# Search among crystals that contain aluminium for a given formation energy

We search 12 crystals that contain aluminium for a formation energy of −3.14 eV/atom, within 0.10 eV/atom. One candidate is calculated at a time, with PBEsol in GPAW 26.7.0.

Earlier calculations provide the mean nearest-neighbour distance for all candidates, as listed here.

| candidate | mean nearest-neighbour distance (Å) |
|---|---|
| TaAlSe2O2 (Cmmm) | 2.1502 |
| AlGaIn4As6 (P3m1) | 2.5530 |
| LiAlPI (P6_3mc) | 2.4220 |
| AlInCdO4 (R3m) | 1.9979 |
| Mn3ZnAl5Cu3 (P4mm) | 2.5582 |
| LuAlGa2O6 (R3) | 1.9567 |
| Al3Cu2 (Immm) | 2.6358 |
| BaAlGeH (P3m1) | 2.1532 |
| BaHfAl2O6 (P4/mmm) | 1.9973 |
| ScAl (CsCl type) | 2.8967 |
| Sc4AlN5 (I4/m) | 2.1549 |
| Al2InF9 (P-3m1) | 1.8364 |

The search relies on a rule for crystals that contain aluminium. From earlier results, those with a larger mean nearest-neighbour distance mostly show a higher formation energy.

1. First candidate: LiAlPI. Result: −0.17 eV/atom.
2. The result is above the target. Next is Al2InF9, whose mean nearest-neighbour distance is smaller, at 1.8364 Å. It gives −3.15 eV/atom.

The search is complete. This is the crystal it was looking for.